**The biaxial strain in the (110) plane at which GaN (zinc blende) reaches a chosen phonon-limited electron mobility at 300 K**

Using r2SCAN in VASP, I searched for the biaxial strain in the (110) plane at which the phonon-limited electron mobility at 300 K of GaN (zinc blende) equals 1942 cm²/(V s), within a tolerance of 10 cm²/(V s). The mobility also draws on other calculations: HSE06 bands from VASP, and GGA electron–phonon couplings from Quantum ESPRESSO. The calculations can only be carried out at -3, -2, -1 and 0 %, so the answer is limited to these settings.

The calculation at 0 %, the first of the series, gave 2089 cm²/(V s). With the extreme setting of the first run giving too high a result, every remaining candidate lay on a single side of it. Of these, -2 % was tried next, and the calculation returned 1941 cm²/(V s). As this is within the tolerance, no further runs were needed. The search took two runs in total.